The target is a band gap of 0.43 eV for GaInSeS (P-3m1), with an accepted deviation of 0.03 eV. The required biaxial strain in the (0001) plane is found from a series of r2SCAN calculations in GPAW 26.7.0. These calculations were performed on structures that had already been relaxed at the PBE+D3(BJ) level. No setting other than 0, +1.2, +2.4 and +3.6 % can be used in a run.

The initial setting is 0 %, for which the calculation gives 1.03 eV. Because the first run was placed at the end of the available range and its value was too high, the search is restricted to the settings on one side. The next run uses +1.2 %, and 0.80 eV is obtained. The last two runs are joined by a straight line, which meets the target at roughly +3.1 %. A run at +3.6 %, the nearest available setting, yields 0.41 eV. The search therefore ends, the target of 0.43 eV having been reached within the tolerance after three runs.